Here we look for a crystal among 9 crystals that contain oxygen with a bulk modulus of 78.6 GPa, within 3.0 GPa, calculating the bulk modulus with MACE-MPA-0 in MACE candidate by candidate.

The table below lists the formation energy of each candidate, taken from earlier calculations.

```
candidate   structure  formation energy (eV/atom)
Sr2RuSnO6      P4/mmm                      −2.094
Si3GeN4O2          P1                      −1.462
CaCuO2         P4/mmm                      −1.918
NbSnPb2O6      P4/mmm                      −1.795
Ba3Hf2TiO9      P-3m1                      −3.421
LaAl3O6            R3                      −3.168
Rb3K3Ag2O2       Pmmm                      −0.604
ZnGeSn2O6          R3                      −1.507
CuBiO2           Pnma                      −0.847
```

As a guide, earlier results show that crystals that contain oxygen with a higher formation energy mostly have a lower bulk modulus.

First up is Ba3Hf2TiO9, with a result of 160.7 GPa.

Since the result is above the target, a crystal with a higher formation energy comes next. CaCuO2, at −1.918 eV/atom, gives 126.1 GPa.

To bring the value down, a crystal with a higher formation energy is needed. CuBiO2, with a formation energy of −0.847 eV/atom, gives 78.5 GPa.

This is the crystal that was being looked for, so the search ends here.